At which pressure does the change in volume per atom of NbN (rock salt) come to −2.3 %, within 0.1 %? This question is addressed by PBE calculations performed with ABINIT 10.8.3. Runs are available exclusively at 2.5, 5, 7.5 and 10 GPa, and no intermediate settings were examined.

A first run is performed at 2.5 GPa and gives −0.8 %. With the extreme setting yielding an excessive value in the first run, the remaining candidates all lie on a single side. The subsequent calculation at 5 GPa returns −1.6 %.

The last two runs, joined by a straight line, indicate a setting of about 7.2 GPa. The nearest available choice is 7.5 GPa, returning −2.3 %. The result agrees with −2.3 % to within the tolerance, so the search ends here, after three runs in total.